### Search over strain along [100] under uniaxial stress for a given density of TiAg (P4/nmm)

The aim is to find the strain along [100] under uniaxial stress at which the density of TiAg (P4/nmm) reaches 8.054 g/cm³, within 0.004 g/cm³. This is determined from LDA calculations in SIESTA 5.4.2. The available settings are limited to -1.5, -0.75, 0, +0.75 and +1.5 %.

A first run at −0.75 % yields 8.094 g/cm³.

So far the result is too high. It is known that stretching a crystal usually lowers its density. This points to +0.75 % as the next setting, and it gives 8.052 g/cm³. The value falls inside the tolerance, which ends the search.